Among 12 crystals of three elements, one with a linear thermal expansion coefficient at 300 K of 7.75 ×10⁻⁶/K, within 0.70 ×10⁻⁶/K, was searched for by calculating candidates one by one with PBEsol in VASP 6.6.1. Values of the shear modulus from earlier calculations are available for all candidates and are collected in the table below.

| candidate | structure | shear modulus (GPa) |
|---|---|---|
| BPO4 | I-4 | 59.33 |
| SiSn3C4 | P-43m | 101.94 |
| AlInS2 | C2/c | 11.67 |
| Zn2TeS | P3m1 | 26.91 |
| Li2AuGe | F-43m | 35.81 |
| LiCdP | half-Heusler | 39.45 |
| ScInNi2 | Heusler | 58.50 |
| BeSnP2 | I-42d | 51.32 |
| ZrTi3C4 | Pm-3m | 179.78 |
| KBrF4 | I4/mcm | 8.80 |
| HfTi2C3 | I4/mmm | 184.17 |
| ScAl3N4 | Cm | 81.05 |

For crystals of three elements, earlier results indicate that the linear thermal expansion coefficient at 300 K is mostly smaller where the shear modulus is higher. This served as a guide in the search.

1. We began with ScInNi2, whose linear thermal expansion coefficient at 300 K comes out as 13.21 ×10⁻⁶/K.
2. With the value above the target, we turned to ScAl3N4, whose shear modulus is higher at 81.05 GPa, giving 3.15 ×10⁻⁶/K.
3. Following the linear estimate of about 70.74 GPa for the shear modulus, the next candidate was BPO4 (59.33 GPa), which yields 7.27 ×10⁻⁶/K.

The search among crystals stopped here, with the sought crystal identified after three runs.